Locating the strain along [0001] under uniaxial stress at which GaInP2 (P3m1) attains a target band gap

Objective: the strain along [0001] under uniaxial stress at which GaInP2 (P3m1) has a band gap of 0.50 eV, to within 0.01 eV. Method: PBEsol as implemented in Quantum ESPRESSO. Calculations are available only at the following settings: 0, +1.2, +2.4 and +3.6 %.

The first run, at 0 %, gives 0.61 eV. An extreme setting was tried first. Its result was too high, which leaves only the settings on one side of it. Of these, +1.2 % is run next and gives 0.57 eV. A linear fit to the two most recent results places the target near +3.3 %. At +3.6 %, the nearest setting available, the result is 0.40 eV. From a straight line through the last two runs, the target lies at about +2.2 %. The run at +2.4 %, the closest available setting, gives 0.50 eV. This meets the target of 0.50 eV within tolerance, and the search stops.